We search 13 crystals that contain carbon for a Young's modulus of 225 GPa, within 8 GPa. Each candidate is calculated in turn with PET-MAD-S 1.6 in UPET.

For each candidate, the formation energy is known from earlier work. The table collects these results.

| candidate | structure | formation energy (eV/atom) |
|---|---|---|
| Ti2GaC | R-3m | -0.875 |
| V4C3 | Cmmm | -0.656 |
| Hf2TaC3 | Immm | -1.025 |
| Hf3TaNb2C6 | P-3m1 | -0.937 |
| Ti2V2WC5 | R3m | -0.641 |
| Nb3Mo3C2N4 | P-3m1 | -0.502 |
| TaVC2 | P-6 | -0.151 |
| Si3SnC4 | Pmm2 | 0.008 |
| Hf4BC3 | Pm-3m | -0.944 |
| Ta2Mo2CN | P2/m | -0.549 |
| HfTaVC3 | C2/c | -0.786 |
| HfTa3C4 | P-43m | -0.340 |
| Ga2CS | P3m1 | -0.186 |

Earlier work on crystals that contain carbon shows a trend. A higher formation energy mostly comes with a lower Young's modulus. The next candidate is chosen with this in mind.

We start with Hf3TaNb2C6. The calculated Young's modulus is 422 GPa. The value exceeds the target. A higher formation energy is called for. Ga2CS has -0.186 eV/atom and gives 145 GPa. A straight line through the last two results puts the target at a formation energy of about -0.403 eV/atom. Of the crystals left, HfTa3C4 comes nearest, with -0.340 eV/atom. It gives 222 GPa. This is the crystal that was looked for. The search took three runs.